# Screening sheets that contain antimony by electron affinity

We look for a crystal among 9 sheets that contain antimony with an electron affinity of 3.92 eV. A deviation of up to 0.02 eV is accepted. Each candidate is calculated separately with GPAW 26.7.0 at the PBE+D3 level. The crystal structures were relaxed beforehand with PBE+D3(BJ).

We already have band gaps for all candidates from earlier calculations. They are listed below.

```
candidate            form  band gap (eV)
Sb2Se3           2 layers            0.8
Bi3SbTe6         2 layers            0.6
Sb2Te3           3 layers            0.3
Sb2S3            3 layers            0.4
BiSbTeSe2        2 layers            0.6
BiSb3Te6         2 layers            0.4
Bi2Sb2Te5Se  single layer            0.8
BiSbI6           2 layers            2.2
BiSb3Te5Se       2 layers            0.4
```

Earlier results for sheets that contain antimony show a trend. Those with a larger band gap mostly have a smaller electron affinity. We use this to guide the choice.

The first candidate is Sb2S3. Its electron affinity comes out as 4.95 eV. The result is above the target. The next candidate should have a larger band gap. We take BiSbI6, whose band gap is 2.2 eV, and get 3.93 eV. This is the crystal the search was after. It took two runs to find it.